## Determination of the pressure that yields a prescribed mean nearest-neighbour distance in HfTiO4 (I-4m2)

Calculations with PBEsol in VASP 6.6.1 are used to find the pressure for which HfTiO4 (I-4m2) attains a mean nearest-neighbour distance of 1.9698 Å, to within 0.0010 Å. The settings considered here are restricted to 0, 2.5, 5 and 10 GPa.

A first calculation at 0 GPa gives 1.9777 Å. It is known that pressure usually brings the atoms closer together. With the current value too high, the calculation was therefore repeated at 2.5 GPa, which yielded 1.9697 Å. The target is thus reached within the tolerance, and the search was completed after two runs.